Search for a target surface energy among films that contain indium

Which of 15 films that contain indium has a surface energy of 0.61 J/m², within 0.04 J/m²? To answer this, the surface energy is calculated for one candidate at a time with PET-OMat-S in UPET 0.3.1. Known from earlier calculations, the mean nearest-neighbour distance of the candidates is as follows.

| candidate | crystal structure | film | mean nearest-neighbour distance (Å) |
|---|---|---|---|
| ZnInAsTe(11-20) | R3m | 8.6 Å | 2.56 |
| Al2GaInTe3Se(010) | Immm | 5.8 Å | 2.80 |
| In2SbP(11-20) | R3m | 8.9 Å | 2.64 |
| InCo(110) | CsCl type | 17.4 Å | 2.68 |
| GaInO3(001) | C2/m | 11.8 Å | 1.92 |
| In2Pt3(0001) | P6_3/mmc | 6.9 Å | 2.75 |
| Ta4InTe4Se4(001) | F-43m | 16.8 Å | 2.63 |
| InI(001) | Cmcm | 7.0 Å | 3.20 |
| In3NiPd(11-20) | P3m1 | 6.7 Å | 2.69 |
| ScInO3(001) | C2/m | 13.1 Å | 2.10 |
| Al4InP5(11-20) | R3m | 3.9 Å | 2.33 |
| AlGaIn2Sb4(010) | Cm | 4.5 Å | 2.70 |
| SrGa2In2(010) | Imm2 | 7.3 Å | 2.91 |
| AlInBiSb(11-20) | R3m | 9.2 Å | 2.76 |
| InAgO2(11-20) | R-3m | 8.2 Å | 2.09 |

Guided by earlier results for films that contain indium, in which a larger mean nearest-neighbour distance mostly came with a lower surface energy, the search picks its candidates accordingly.

For the first candidate, Al2GaInTe3Se(010), the surface energy comes out as 0.08 J/m². This is too low, so a crystal with a smaller mean nearest-neighbour distance comes next: ScInO3(001), whose mean nearest-neighbour distance is 2.10 Å. It gives 0.72 J/m². A straight line through the last two results places the target at a mean nearest-neighbour distance of about 2.22 Å. Of the remaining candidates, Al4InP5(11-20) comes closest (2.33 Å), and it gives 0.63 J/m². In total three runs were needed to find the crystal that was looked for.